Finding the biaxial strain in the (001) plane that gives GaAlN2 (P-4m2) a chosen band gap

This part searches for a value of the biaxial strain in the (001) plane that brings the band gap of GaAlN2 (P-4m2) to 2.70 eV. Results within 0.01 eV count as a match. The method is PBE, and the program is Elk 10.4.9. We were limited to runs at -2, -1, 0, +1 and +2 %.

The search begins at -2 %. Here the result is 2.74 eV. A value above the target at the end of the range leaves only one direction open. The run with 0 % comes next and gives 2.66 eV.

A linear estimate from the last two runs puts the target near -1.0 %. The closest setting I can use is -1 %. The result there is 2.70 eV. The target of 2.70 eV is met within the tolerance. The search took three runs.